Using PBEsol in GPAW 26.7.0, the strain along [111] under uniaxial stress was adjusted from run to run to bring the volume per atom of SiC (zinc blende) to 10.778 Å³, within 0.020 Å³. The available settings are limited to 0, +1.5, +3 and +4.5 %.

The search begins at 0 %, which yields 10.392 Å³. The current value is too low, and stretching a crystal usually gives it more volume. The search therefore continued with +1.5 %, which produced 10.518 Å³. Drawing a straight line through the last two results puts the target near +4.6 %. At +4.5 %, the nearest setting available, the value is 10.780 Å³. As this is close enough to the target of 10.778 Å³, no further runs were needed.

The table below lists every run described above, in the order in which they were carried out.

```
strain (%)  volume per atom (Å³)
0                         10.392
1.5                       10.518
4.5                       10.780
```